The goal is the biaxial strain in the (111) plane that brings the mean nearest-neighbour distance of ZnSe (zinc blende) to 2.444 Å, with a tolerance of 0.001 Å. The runs use PBEsol in VASP 6.6.1. The available runs cover -2, -1, 0, +1 and +2 % and no other settings.

A first run at 0 % returns 2.441 Å. The value so far is too low. Since stretching a crystal usually moves its atoms apart, the search moves to +1 %, which gives 2.444 Å. The target of 2.444 Å is met within the tolerance, so no further run is needed.